# Matching a set mean nearest-neighbour distance for Ni3PdSi3Ge (Pm) by varying the biaxial strain in the (100) plane

Runs with r2SCAN in VASP are used to determine the biaxial strain in the (100) plane at which Ni3PdSi3Ge (Pm) has a mean nearest-neighbour distance of 2.320 Å, within 0.001 Å. Runs can be carried out at -1, 0, +1 and +2 %, and nowhere in between.

A first run at +1 % yields 2.314 Å. At this stage the result is too low. It is known that stretching a crystal usually moves its atoms apart, so the search moved to +2 %, which gave 2.320 Å. That is close enough to the target of 2.320 Å, and the search stops after two runs.